This record follows a search through 10 films that contain silicon for an ionisation energy of 4.7 eV, within 0.1 eV. Each candidate is calculated in turn with PBEsol, using VASP. The band gap of each candidate is known from earlier calculations and is listed below.

```
candidate        crystal structure             film  band gap (eV)
SiGeN2O(001)                  P2_1           14.4 Å           2.76
Si2Ge(11-20)                  P3m1  5.9 Å, H-capped           1.41
Si4GeC3(010)                    Cm            6.4 Å           0.62
BaTlSiH(11-20)                P3m1            6.8 Å           0.15
MgSiP2(010)                 Pna2_1            8.1 Å           1.54
Al2SiGeO7(010)                  Cm            7.8 Å           2.87
Cu2SiS3(110)                Cmc2_1           16.3 Å           1.07
HfSi2C3(110)                Cmc2_1            9.9 Å           0.60
SiGe3Sn2(11-20)               P3m1  6.3 Å, H-capped           1.15
SnSiO4(010)                 P2_1/c            9.1 Å           1.96
```

In earlier results for films that contain silicon, the ionisation energy was mostly higher when the band gap was larger. The next candidate is chosen with this in mind.

Starting with MgSiP2(010), we obtain 5.6 eV.

The value is too high, which points to a smaller band gap. The next choice, SiGe3Sn2(11-20) at 1.15 eV, yields 4.7 eV.

This is the crystal we were looking for, and the search ends here.